Among 9 films with (110) faces, we look for an ionisation energy of 5.67 eV, to within 0.06 eV, running HSEsol in VASP 6.6.1 for one candidate after another. Prior to these calculations, PBE was used to relax the structures.

Earlier calculations give the band gap of each candidate:

| candidate | crystal structure | film | band gap (eV) |
|---|---|---|---|
| CsKI2(110) | – | 11 Å, K at the surface | 4.230 |
| SnO2(110) | – | 7 Å, Sn at the surface | 2.898 |
| LiGaTe2(110) | I-42d | 9.1 Å | 2.552 |
| InSb(110) | zinc blende | 7.0 Å | 0.825 |
| AlCuS2(110) | I-42d | 7.6 Å | 2.922 |
| SiGe(110) | zinc blende | 7.9 Å, H-capped | 1.848 |
| KI(110) | CsCl type | 9.2 Å | 3.886 |
| CdPdO2(110) | Pmna | 3.5 Å | 1.911 |
| InP(110) | zinc blende | 12.6 Å | 1.673 |

Guiding the choice is a trend from earlier results for films with (110) faces: those with a larger band gap mostly have a higher ionisation energy. The first candidate is AlCuS2(110), and its ionisation energy comes out as 6.48 eV. Since the result exceeds the target, CdPdO2(110) follows, with a smaller band gap of 1.911 eV, and yields 6.51 eV. Contrary to the rule of thumb, CdPdO2(110) takes the result away from the target, showing that band gap is not the whole story. Searching continues. With the value too high, InSb(110) is tried next for its smaller band gap of 0.825 eV. Result: 5.04 eV. Linear estimate: a band gap near 1.290 eV. The closest remaining candidate is InP(110) at 1.673 eV, which yields 5.65 eV. This crystal is the one sought, matching 5.67 eV. The search ends after four runs.